The question is which of 13 crystals of two elements reaches a maximum zone-centre phonon frequency without LO shift of 261 cm⁻¹ within 10 cm⁻¹. Each candidate gets its own SevenNet-l3i5 calculation in SevenNet 0.13.0. The mean nearest-neighbour distance of each candidate is known from earlier calculations:

```
candidate    structure  mean nearest-neighbour distance (Å)
Cu12W             Im-3                                2.477
BaAl4           I4/mmm                                2.874
TiSe         NiAs type                                2.609
ScNi2      cubic Laves                                2.579
NbW3             Fm-3m                                2.789
NbCu         CsCl type                                2.709
Nb3Si       Cu3Au type                                2.888
TiW6              C2/m                                2.707
LaS          rock salt                                2.940
Ru3O4            Fd-3m                                2.034
LuH2          fluorite                                2.175
MgAu         CsCl type                                2.865
Ti3Ni5           Im-3m                                2.530
```

Among crystals of two elements, a larger mean nearest-neighbour distance has mostly gone with a lower maximum zone-centre phonon frequency without LO shift in earlier results, so I let that guide which candidate to try.

For Nb3Si, the first candidate, I get 234 cm⁻¹. That is too low, so I take a crystal with a smaller mean nearest-neighbour distance: MgAu, with 2.865 Å. It gives 190 cm⁻¹. The rule of thumb fails for MgAu: the result moved away from the target. Clearly the mean nearest-neighbour distance is not all that matters. I keep searching. To bring the value up I go to a smaller mean nearest-neighbour distance: NbCu at 2.709 Å gives 150 cm⁻¹. The result for NbCu moved away from the target, against the rule of thumb, so the mean nearest-neighbour distance is not all that counts. I continue the search. To bring the value up I go to a smaller mean nearest-neighbour distance: TiSe at 2.609 Å gives 204 cm⁻¹. The last two results define a straight line that reaches the target at a mean nearest-neighbour distance of about 2.503 Å. Of the candidates not yet calculated, Cu12W (2.477 Å) is closest, and its result is 258 cm⁻¹. That matches the target of 261 cm⁻¹, so the search ends here after five runs.